Among 14 crystals of three elements, the aim was to find one with a formation energy of −0.741 eV/atom, within 0.100 eV/atom. Each candidate was calculated separately with PBEsol in SIESTA 5.4.2.

The following table gives the mean nearest-neighbour distance of the candidates, which had been calculated earlier.

| candidate | structure | mean nearest-neighbour distance (Å) |
|---|---|---|
| LaMnAu2 | P4/mmm | 2.876 |
| Ti3Nb2Cu5 | P3m1 | 2.626 |
| Fe2PO5 | I4_1/amd | 1.732 |
| NaCdP | P6_3mc | 2.639 |
| NbVO4 | I-4m2 | 1.975 |
| ZnHgS2 | P6_3mc | 2.395 |
| YNbO4 | Cmmm | 2.020 |
| HfNb5C5 | Cm | 2.144 |
| ScAlO3 | C2/m | 1.915 |
| NiSnSb2 | R3m | 2.547 |
| Na3GaF6 | Fm-3m | 2.117 |
| Cr2CuO3 | C2/m | 2.009 |
| ScCuSi | P-62m | 2.545 |
| TiMoC | R3m | 2.095 |

For crystals of three elements, earlier results had shown that a larger mean nearest-neighbour distance mostly went with a higher formation energy. The next candidate was chosen with this in mind.

First, Ti3Nb2Cu5 was calculated, giving a formation energy of 0.169 eV/atom.

Since the result was above the target, I moved to a smaller mean nearest-neighbour distance and took ScCuSi (2.545 Å). This gave −0.732 eV/atom.

The result was within the tolerance, so this crystal was the one looked for.